### Screening crystals of space group P-4m2 that contain phosphorus for a target lattice parameter a

Using PBEsol in the unnamed code, I went through 10 crystals of space group P-4m2 that contain phosphorus one at a time to find one with a lattice parameter a of 4.07 Å, allowing 0.02 Å.

For every candidate the mean atomic mass was already available, as listed below.

| candidate | mean atomic mass (u) |
|---|---|
| AlGa2AsP4 | 45.66 |
| Al3GaIn2P6 | 47.18 |
| Ga3AsP2 | 57.67 |
| GaIn3As2P2 | 78.25 |
| ZnSnP2 | 61.51 |
| B2AsP | 31.88 |
| Al3CuP2Se2 | 45.55 |
| AlInP2 | 50.94 |
| GaBP2 | 35.62 |
| GaInAsP | 72.61 |

Among crystals of space group P-4m2 that contain phosphorus, earlier results showed mean atomic mass and lattice parameter a mostly rising together: a higher mean atomic mass usually meant a larger lattice parameter a. This guided the choice.

The first candidate was GaBP2, and its lattice parameter a came out as 3.47 Å. That was too low, so I took a crystal with a higher mean atomic mass next: GaInAsP, with a mean atomic mass of 72.61 u. It gave 4.07 Å. That was within the tolerance of the target, so this crystal was the one I was looking for.